For HfVO4 (P-42_1m), I want to know at which biaxial strain in the (001) plane the volume per atom equals 11.291 Å³ to within 0.030 Å³. I run VASP 6.6.1 with PBEsol at a series of settings to find out. For this question I am limited to the settings -2, -1, 0, +1 and +2 %, and I cannot place runs between them.

I started at 0 %, which gives 10.982 Å³.

The value so far was too low. Since stretching a crystal usually gives it more volume, I moved to +1 %, on the side this points to, and obtained 11.132 Å³.

Drawing a straight line through the last two results, I estimate the target at roughly +2.1 %. I ran the closest available setting, +2 %, and got 11.287 Å³.

This meets the target within the tolerance, so I concluded the search after three runs.